Which of these 11 crystals that contain zirconium has a density of states near the Fermi level of 1.252 states/eV per atom, within 0.030 states/eV per atom? I calculated the density of states near the Fermi level one candidate at a time with LDA in CP2K 2026.2. The crystal structures were relaxed with r2SCAN beforehand. The mean atomic mass is already known for each candidate:

\begin{tabular}{lrr}
\hline
candidate & structure & mean atomic mass (u) \\
\hline
ZrMo3C2N2 & P-3m1 & 54 \\
ZrMo3N4 & P-3m1 & 54 \\
Zr3Bi & P6\_3/mmc & 121 \\
Zr3Ag & I4/mmm & 95 \\
Zr3N & R-3c & 72 \\
ZrNi & Cmcm & 75 \\
ZrTiC2 & R-3m & 41 \\
Zr6FeTe2 & P-62m & 95 \\
Zr6GeBi2 & P-62m & 115 \\
Zr4CuAg & C2/m & 89 \\
Zr3Al & P6\_3/mmc & 75 \\
\hline
\end{tabular}

Earlier results for crystals that contain zirconium show that those with a higher mean atomic mass mostly have a higher density of states near the Fermi level as well. That guides which candidate to try. Starting with ZrNi, the calculated density of states near the Fermi level is 0.683 states/eV per atom. The result is below the target, so the next candidate should have a higher mean atomic mass. Zr3Bi has 121 u and comes out at 1.238 states/eV per atom. This result fits, so this crystal is the answer and the search ends.